Question: which of these 11 crystals of three elements reaches an effective electron mass of 0.265 mₑ, within 0.030 mₑ? We answer it with PBEsol in VASP, one candidate per run. Earlier calculations give the minimum direct gap of each candidate. The table lists them.

| candidate | structure | minimum direct gap (eV) |
|---|---|---|
| AlTlF4 | I4/mcm | 4.1 |
| Cs2PtF6 | P-3m1 | 2.6 |
| GaAl3As4 | P-43m | 1.2 |
| HfSnO4 | Pmmm | 2.0 |
| AlGa2P3 | P6_3mc | 1.5 |
| NaAuBr2 | R-3m | 0.8 |
| Al5In2Sb7 | I-4m2 | 0.8 |
| MgSc2O4 | I4/mmm | 3.1 |
| RbBiSe2 | R-3m | 1.4 |
| Li2Si2O5 | Ccc2 | 5.3 |
| Mg3Zn4O7 | Imm2 | 1.5 |

Earlier results for crystals of three elements show a pattern. Those with a larger minimum direct gap mostly have a larger effective electron mass. This guides our choice.

The first candidate is AlTlF4. The calculation gives 0.535 mₑ.

This is too high. So we pick a crystal with a smaller minimum direct gap: MgSc2O4, with 3.1 eV. It gives 0.799 mₑ.

For MgSc2O4, the value went the wrong way. The rule of thumb does not hold here. The minimum direct gap is not the only factor. The search goes on. Since we are above the target, we move to a smaller minimum direct gap and try HfSnO4, with a minimum direct gap of 2.0 eV. This gives 0.307 mₑ.

Too high. We move to a smaller minimum direct gap and choose Mg3Zn4O7, whose minimum direct gap is 1.5 eV. The result is 0.245 mₑ.

This matches the target of 0.265 mₑ. The search ends here.